One by one, 10 crystals that contain germanium can be calculated with HSE06@PBE in GPAW. The question is which of them has a minimum direct gap of 4.5 eV, within 0.2 eV. These calculations start from structures that had already been relaxed with r2SCAN. For each candidate, the table below gives its mean atomic mass, which is known beforehand.

\begin{tabular}{lr}
\hline
candidate & mean atomic mass (u) \\
\hline
SiGeO4 (P-3m1) & 27.5 \\
GeTe (rock salt) & 100.1 \\
KGe2Br5 (I4/mcm) & 73.0 \\
GeSn3O8 (Pmmm) & 46.4 \\
Ge2BiSbS5 (Cm) & 70.7 \\
Ge7C5 (R3) & 47.4 \\
GePbH2O4 (I-42d) & 43.2 \\
Ge3N2O3 (Cmc2\_1) & 36.7 \\
CaGe6N8 (Imm2) & 39.2 \\
SiGeO4 (P6\_3mc) & 27.5 \\
\hline
\end{tabular}

Among crystals that contain germanium, a higher mean atomic mass has mostly gone with a smaller minimum direct gap in earlier results, and the search uses this to pick candidates. Calculated first, Ge2BiSbS5 yields a minimum direct gap of 0.8 eV. That is too low, so the next candidate should have a lower mean atomic mass: SiGeO4 (P-3m1), at 27.5 u. It gives 5.9 eV. A linear estimate from the last two results points to a mean atomic mass near 39.4 u. The closest remaining candidate is CaGe6N8, with 39.2 u, and its result is 4.5 eV. The value lies within the tolerance, which makes this crystal the answer to the search.